Sought is the biaxial strain in the (0001) plane that brings the density of WMoN2 (P-3m1) to 12.16 g/cm³, to within 0.02 g/cm³, as calculated with PBE in VASP. At settings other than 0, +0.8, +1.6 and +2.4 %, no runs are possible.

Starting at +0.8 %, the result is 12.43 g/cm³. Next step: +1.6 %, chosen because the value is too high and stretching a crystal usually lowers its density. This run gives 12.30 g/cm³.

By a linear estimate from the last two runs, the target lies near +2.46 %. The closest setting available, +2.4 %, gives 12.16 g/cm³. Here the result meets the target of 12.16 g/cm³ within the tolerance, and the search is finished.